We wish to identify which of 10 crystals that contain tin comes within 0.06 of an extinction coefficient at 589 nm of 0.53. Each candidate is calculated separately in VASP 6.6.1 with rev-vdW-DF2.

We start from earlier calculations, which provide the band gap of each candidate. The following table summarizes them.

<table>
<tr><th>candidate</th><th>structure</th><th>band gap (eV)</th></tr>
<tr><td>Ge3SnO6</td><td>R3</td><td>2.94</td></tr>
<tr><td>GeSnO3</td><td>R-3</td><td>2.68</td></tr>
<tr><td>SnS2</td><td>P6_3/mmc</td><td>0.00</td></tr>
<tr><td>Sn2O3</td><td>R-3</td><td>2.44</td></tr>
<tr><td>Mg2ZnSn3O6</td><td>Pm</td><td>1.39</td></tr>
<tr><td>SnS2</td><td>P6_3mc</td><td>1.00</td></tr>
<tr><td>SnPb5O8</td><td>P-1</td><td>2.34</td></tr>
<tr><td>SnS</td><td>Cmcm</td><td>0.33</td></tr>
<tr><td>TiSn3Se7S</td><td>Pm</td><td>0.00</td></tr>
<tr><td>GeSn3O6</td><td>R3</td><td>2.58</td></tr>
</table>

To choose among the candidates, we can draw on earlier results for crystals that contain tin. In these, crystals with a larger band gap mostly have a lower extinction coefficient at 589 nm.

The first candidate is Sn2O3, with a calculated extinction coefficient at 589 nm of 0.00.

We are below the target, so we look for a smaller band gap. The choice falls on Mg2ZnSn3O6, with 1.39 eV, which gives 0.55.

This is the crystal we were looking for, and the search ends here after two runs.